Runs with PBEsol in VASP are made on 13 crystals of four elements, one candidate at a time, to find one with a mean nearest-neighbour distance of 1.94 Å to within 0.03 Å.

Below, for each candidate, is its mean atomic mass, which is known beforehand.

```
candidate           mean atomic mass (u)
Al2In2AsP3 (Fmm2)                     56
YScGa2N4 (P3m1)                       41
BaSn2PbS4 (C2/m)                      89
Al5GaSb3As3 (P3m1)                    66
Zr6HfMoO16 (I222)                     45
LiGaAgPt (F-43m)                      95
CoPtRu2Si4 (Pm)                       71
LiP2HO6 (R32)                         17
Ba2TiSnO6 (Fm-3m)                     54
CoNiW8Si2 (P422)                     137
Si2Ge3SnSb8 (Pm)                      98
ZrHf2GeO8 (R3m)                       54
GaB3Sb3P (R3m)                        62
```

Among crystals of four elements, a higher mean atomic mass has mostly gone with a larger mean nearest-neighbour distance in earlier results. The search uses this as a guide. The calculation for Zr6HfMoO16, the first candidate, gives 2.05 Å. Above target, hence a candidate with a lower mean atomic mass: YScGa2N4, with 41 u, giving 2.01 Å. As the result is above the target, the next candidate should have a lower mean atomic mass. LiP2HO6, at 17 u, comes out at 1.64 Å. Stopping here. The target was 1.94 Å, and the results together with the guiding rule put the mean atomic mass between 17 u and 41 u. No candidate still to be tried falls within that window. The nearest we got was YScGa2N4's value of 2.01 Å.